The aim is to find, among 11 crystals that contain arsenic, a crystal with a minimum direct gap of 2.5 eV, accepted within 0.1 eV. Each candidate is calculated separately with HSE06, using VASP 6.6.1. The calculations start from structures that were relaxed earlier with r2SCAN.

For all candidates, the mean atomic mass is available before the search begins. The values are as follows.

| candidate | mean atomic mass (u) |
|---|---|
| Al3GaSbAs3 (R3m) | 62.15 |
| AlGa2InAs4 (P-4m2) | 72.62 |
| GaInAs2 (R3m) | 83.60 |
| La2AsN (P4/nmm) | 91.69 |
| Ga6Sb2AsP3 (P3m1) | 69.14 |
| AlGaBiAs (I2_12_12_1) | 95.15 |
| AlGaIn2AsP3 (Amm2) | 61.77 |
| MgVAsO6 (Cm) | 27.35 |
| Al8Sb3As3P2 (P3m1) | 54.24 |
| Li7TaAs4 (C2/c) | 44.10 |
| Al5GaAs6 (P-4m2) | 54.51 |

The choice of candidates is guided by earlier results for crystals that contain arsenic: there, a higher mean atomic mass mostly comes with a smaller minimum direct gap. The first candidate is Ga6Sb2AsP3, with a calculated minimum direct gap of 0.3 eV. To bring the value up, the next candidate should have a lower mean atomic mass. The choice is MgVAsO6, at 27.35 u, which gives 3.9 eV. The last two results, joined by a straight line, meet the target at a mean atomic mass of about 43.60 u. Of the remaining crystals, Li7TaAs4 (44.10 u) is closest. It gives 2.4 eV. That meets the target of 2.5 eV within the tolerance, and the search stops after three runs.